There are 14 candidates, all of them point defects in crystals that contain carbon. We want one with a change in volume per atom of 2.01 %, accurate to 0.10 %. The calculations use SevenNet-l3i5, run in SevenNet 0.13.0. For each candidate, the distance to the site's neighbours is known from earlier work. We list them here.

| candidate | crystal structure | defect | mean distance to neighbours (Å) |
|---|---|---|---|
| GaMo2C | P6_3/mmc | Cd-doped, cell of 32 atoms | 2.9735 |
| Si3Ge2Sn2C3 | R3m | Sb-doped, cell of 40 atoms | 2.1771 |
| TaW2CN2 | Cm | 8.33% P | 2.3568 |
| Ti2Ta2NbC5 | R3m | 16.7% Hf | 2.2673 |
| Mn3SnC | Pm-3m | B-doped, cell of 35 atoms | 1.9989 |
| Ta3Nb3B4C2 | P-3m1 | O-doped, cell of 36 atoms | 2.4035 |
| TaNbC2 | R-3m | Mn-doped, cell of 28 atoms | 2.1918 |
| Hf5Al2C3 | R-3m | 11.1% B | 2.3403 |
| Ta5NbC3 | Cm | 10% V | 2.0794 |
| Ta2NbC3 | P-3m1 | N-doped, cell of 24 atoms | 2.2833 |
| Zr4HfC2N3 | Cm | P-doped, cell of 30 atoms | 2.4680 |
| Ti7CN6 | R-3m | 4.76% Zr | 2.2076 |
| HfTi3C2N2 | P4/mmm | Ru-doped, cell of 32 atoms | 2.2094 |
| ZrTiSeC | R3m | Te-doped, cell of 28 atoms | 2.8309 |

Earlier results for point defects in crystals that contain carbon show a trend. Those with a larger distance to the site's neighbours mostly have a larger change in volume per atom. We use this to guide the choice.

1. The first candidate is Hf5Al2C3 with 11.1% B. Its change in volume per atom comes out as 0.66 %.
2. This is too low. So we choose a crystal with a larger distance to the site's neighbours: Te-doped ZrTiSeC, with 2.8309 Å. It gives 1.96 %.

The value matches the target within the tolerance. This crystal is the one sought, found after two runs.